## Screening of crystals of space group Pmc2_1 for a specified volume per atom

This memo sets out a search among 11 crystals of space group Pmc2_1 for a volume per atom of 12.6 Å³ within 0.3 Å³, calculating one candidate at a time with PBEsol in VASP. The following table gives the known mean atomic mass for every candidate.

```
candidate  mean atomic mass (u)
Ni4Si3Ge                   49.0
Pd4Si3Ge                   72.8
YHfCoNi                    96.3
InAlN2                     42.5
Pt4Si3Ge                  117.2
ZnGaNO                     41.3
Hg2TeSe                   151.9
CuAgP2Se2                  65.2
NiPtSiGe                   88.6
InAgSnO4                   57.9
AlTlPN                     69.1
```

Among crystals of space group Pmc2_1, a higher mean atomic mass has generally gone with a larger volume per atom in earlier results, and the search is steered accordingly.

Pt4Si3Ge was calculated first and gives 15.2 Å³.

The value exceeds the target. We therefore moved to YHfCoNi, whose mean atomic mass is lower at 96.3 u, and obtained 17.0 Å³.

YHfCoNi departs from the rule of thumb, its result lying further from the target, so the mean atomic mass alone is an imperfect guide. Being too high, this points towards a lower mean atomic mass. The candidate AlTlPN, with a mean atomic mass of 69.1 u, gives 18.1 Å³.

Contrary to the rule of thumb, AlTlPN took the value further from the target, which shows that more than the mean atomic mass is involved. Since the value is too high, the search moves to a lower mean atomic mass and takes ZnGaNO (41.3 u), which yields 11.7 Å³.

The straight line through the two latest results meets the target at a mean atomic mass of about 45.2 u. Among the remaining crystals InAlN2, with 42.5 u, is closest, and its result is 12.8 Å³.

That matches the target of 12.6 Å³, so this is the crystal being looked for.